The task is to find the biaxial strain in its plane that gives Mo2SeS3 (single layer) a band gap of 1.82 eV within 0.03 eV. Each run is a GLLB-SC calculation in GPAW. These runs start from structures that had already been relaxed with PBE. We can run the calculations at -0.8, 0, +0.8 and +1.6 % and at no other setting.

I started at +0.8 %, which gives 2.05 eV. The value is above the target. With a single point the direction is unknown, so I tried +1.6 % next, which gives 1.81 eV. At +1.6 % the result is 1.81 eV, so the target is met after two runs.